Calculations with PBEsol in VASP were run for BaSrZrTiO6 (Pmm2) to find the strain along [001] under uniaxial stress giving a minimum direct gap of 2.383 eV, within 0.006 eV. Runs were limited to -2.4, -1.6, -0.8 and 0 %, and the answer was sought among these settings only.

At -1.6 %, the first calculation gave 2.339 eV. This came out too low, but one run alone did not show the direction, so a second run followed at 0 %, giving 2.411 eV.

Drawing a straight line through the last two results gave about -0.62 % for the target. The run at -0.8 %, the nearest possible setting, gave 2.379 eV. With this result inside the tolerance, the search was complete after three runs.